# Screening crystals of four elements for a target minimum direct gap

The task is to find, among 11 crystals of four elements, a crystal whose minimum direct gap is 0.6 eV, with a tolerance of 0.1 eV. Each candidate is calculated in turn using HSE06 in VASP. The calculations use structures that had previously been relaxed with r2SCAN+rVV10.

The mean atomic mass of each candidate is known already. The values are these:

| candidate | mean atomic mass (u) |
|---|---|
| LaPbPI2 (P-6m2) | 126.18 |
| Ge3Sb2Te4Se2 (R3m) | 102.70 |
| TiSn2Se3S3 (Cm) | 68.71 |
| Zn2CdSn3O6 (P4mm) | 57.94 |
| Sn8Te3Se4S (Pm) | 105.03 |
| GeBiSbTe4 (Cm) | 130.54 |
| ZrSn2Se3S3 (Cm) | 73.53 |
| ScGeBi3S7 (P3m1) | 80.75 |
| Al2B2PN3 (P-6m2) | 18.57 |
| Ni2P2Se3S3 (R3) | 51.24 |
| HfSn2Se3S3 (Cm) | 83.22 |

Within crystals of four elements, earlier calculations suggest that a higher mean atomic mass usually comes with a smaller minimum direct gap. That tendency guides which candidate is tried next.

1. First, Zn2CdSn3O6 is calculated, giving 1.7 eV.
2. The result is above the target. We therefore move to a higher mean atomic mass and take Sn8Te3Se4S (105.03 u), which gives 1.1 eV.
3. That is too high, so the next candidate is a crystal with a higher mean atomic mass: GeBiSbTe4, whose mean atomic mass is 130.54 u. It gives 0.5 eV.

This crystal meets the requirement, and the search is complete.